The aim is to find which of 13 crystals that contain manganese has a volume per atom of 13.5 Å³, within 0.5 Å³. The volume per atom is calculated with SevenNet-0 in SevenNet 0.13.0, one candidate at a time. The mean atomic mass of each candidate is already known and is listed in the table below.

| candidate | mean atomic mass (u) |
|---|---|
| Mn2FePd9 (P4/mmm) | 93.63 |
| Sr2MnO4 (I4/mmm) | 42.02 |
| SrMnCuAs2 (I-4m2) | 71.19 |
| MnFe2Ge (Heusler) | 59.81 |
| MnCoAs2 (Pmn2_1) | 65.93 |
| MnCoNi5Cu (Pmmm) | 58.86 |
| MnPt (P4/mmm) | 125.01 |
| MnN (wurtzite) | 34.47 |
| MnSn3Te4 (Pm-3m) | 115.18 |
| Mn3Ge (P6_3/mmc) | 59.36 |
| Mn6GeSnC2 (P4/mmm) | 54.50 |
| MnBi (NiAs type) | 131.96 |
| Mn6AlSnC2 (P4/mmm) | 49.93 |

The choice is guided by earlier results for crystals that contain manganese, in which a higher mean atomic mass was mostly accompanied by a larger volume per atom. The first calculation is made for MnBi and yields 23.2 Å³. Since the result is above the target, a crystal with a lower mean atomic mass is chosen next. This is SrMnCuAs2, whose mean atomic mass is 71.19 u, and its result is 20.8 Å³. The value exceeds the target. The next choice is MnN, which has a lower mean atomic mass of 34.47 u, and the calculation gives 10.0 Å³. A straight line fitted to the previous two results reaches the target at a mean atomic mass of about 46.37 u. Of those not yet calculated, Mn6AlSnC2 (49.93 u) comes nearest and yields 11.4 Å³. Drawing a straight line through the two most recent results points to a mean atomic mass near 73.12 u. Among the crystals left, MnCoAs2, at 65.93 u, is nearest, and its result is 13.8 Å³. This crystal meets the target of 13.5 Å³ within the tolerance, and the search ends after five runs.